For Li5BiO (F-43m), the pressure is changed until the effective hole mass is 0.257 mₑ, within 0.004 mₑ. All runs are done with r2SCAN+D4 in VASP. Only the values 0, 2, 4 and 8 GPa can be sampled in the calculations.

We start at 0 GPa. The result is 0.171 mₑ. Run one used the outermost setting, and the value came out too low. The remaining settings are all on one side. The search moved to 2 GPa. This run gave 0.204 mₑ. A linear estimate from the last two runs puts the target near 5.2 GPa. The closest setting is 4 GPa. It gives 0.226 mₑ. From a straight line through the last two points, the target lies at about 6.8 GPa. The run at 8 GPa gives 0.255 mₑ. This meets the target of 0.257 mₑ within the tolerance. The search ends.

All runs described above are listed below in the order they were made.

| pressure (GPa) | hole mass (mₑ) |
|---|---|
| 0 | 0.171 |
| 2 | 0.204 |
| 4 | 0.226 |
| 8 | 0.255 |